### A target formation energy among crystals of space group P3m1 that contain carbon

Which crystal, of 10 crystals of space group P3m1 that contain carbon, reaches a formation energy of 0.82 eV/atom, within 0.05 eV/atom? Candidates are calculated singly with LDA in GPAW. From earlier calculations, the volume per atom is known for every candidate:

```
candidate   volume per atom (Å³)
NbMoSiC                    12.69
Zr3Mo3C2N4                 10.88
VMoSiC                     11.46
Ge2Pb3C                    26.04
Ti3Mo3C2N4                  9.66
Si3Ge2SnC2                 16.48
NbSi7C8                    10.61
Ti2GeSnC2                  15.89
TiSi7C8                    10.48
Hf3Mo3C2N4                 10.74
```

For crystals of space group P3m1 that contain carbon, earlier results link a larger volume per atom to a higher formation energy in most cases, which helps pick the next candidate. Starting with VMoSiC gives −0.24 eV/atom. The result falls short of the target, so a crystal with a larger volume per atom follows. Si3Ge2SnC2, with 16.48 Å³, gives 0.40 eV/atom. Too low. Next comes Ge2Pb3C, with a larger volume per atom of 26.04 Å³. Result: 0.80 eV/atom. That matches 0.82 eV/atom within the tolerance. The search stops after three runs.